### A search over crystals of space group Fmm2 for a given density of states near the Fermi level

Calculations with PBE in FLEUR MaX-R8.1 are used to identify which of 10 crystals of space group Fmm2 has a density of states near the Fermi level of 0.623 states/eV per atom, to within 0.020 states/eV per atom. They are done one candidate at a time. Structural relaxation was carried out beforehand, with PBEsol.

The candidates and their known mean atomic mass are as follows.

\begin{tabular}{lr}
\hline
candidate & mean atomic mass (u) \\
\hline
Fe3PtB2 & 64.04 \\
Ag2AuSn3 & 128.14 \\
MnCoNi2B2 & 42.15 \\
Co5Cu3 & 60.66 \\
FeCo2NiB2 & 42.34 \\
CoNi2PtB2 & 65.50 \\
Ta2W2Mo & 165.11 \\
FeCoNi2B2 & 42.30 \\
NbWMo & 124.23 \\
Fe3NiB2 & 41.31 \\
\hline
\end{tabular}

In earlier results for crystals of space group Fmm2, the mean atomic mass and the density of states near the Fermi level mostly move in opposite directions: a higher mean atomic mass goes with a lower density of states near the Fermi level. This is used to select the next candidate. The first candidate is Fe3NiB2, and its density of states near the Fermi level comes out as 0.702 states/eV per atom. The result exceeds the target. The next candidate therefore has a higher mean atomic mass: Co5Cu3 (60.66 u), which gives 0.933 states/eV per atom. For Co5Cu3, the value moved away from the target, contrary to the rule of thumb. Evidently the mean atomic mass does not decide the outcome alone, and the search goes on. Since the value lies above the target, NbWMo follows, with its higher mean atomic mass of 124.23 u. It yields 0.487 states/eV per atom. This is too low, so a crystal with a lower mean atomic mass is chosen next: CoNi2PtB2, with a mean atomic mass of 65.50 u. It gives 0.613 states/eV per atom. This crystal is therefore the one that was sought, and the search ends here.